# The Young's modulus across crystals that contain germanium and how to hit a target

Which of 11 crystals that contain germanium has a Young's modulus of 144 GPa, within 7 GPa? We calculate the Young's modulus for one candidate at a time with SevenNet-0 in SevenNet 0.13.0.

Each candidate's formation energy has been calculated before, and the values are gathered here.

| candidate | formation energy (eV/atom) |
|---|---|
| ZrSi2GeO8 (Pm) | -2.458 |
| Zn2CuGeO4 (R3m) | -1.097 |
| Ni4Pt4Si7Ge (Pm) | -0.579 |
| Si6Ge3Sn2C (Cm) | 0.213 |
| CoGe2 (fluorite) | -0.172 |
| Fe2SiGe (P2_1) | -0.353 |
| LuTaSiGeO8 (I-4m2) | -2.696 |
| Li2Al2SiGe3O12 (P1) | -2.292 |
| Ti2PdRuGe4 (Pm) | -0.510 |
| TaSi3Ge4 (P-43m) | 0.309 |
| Ni3PdSiGe3 (Pm) | -0.379 |

Earlier work on crystals that contain germanium suggests a helpful rule for them: where the formation energy is higher, the Young's modulus is mostly lower. This guides the choice.

The search opens with Si6Ge3Sn2C, and its Young's modulus is 62 GPa. That is too low, so we turn to a crystal with a lower formation energy: Zn2CuGeO4, whose formation energy is -1.097 eV/atom. It gives 55 GPa. Against the rule of thumb, the result for Zn2CuGeO4 moved away from the target, so the formation energy is clearly not all that counts. The search continues. With the result below the target, we try Li2Al2SiGe3O12, whose formation energy of -2.292 eV/atom is lower. Its result is 142 GPa. This is the crystal we were looking for, so the search stops here.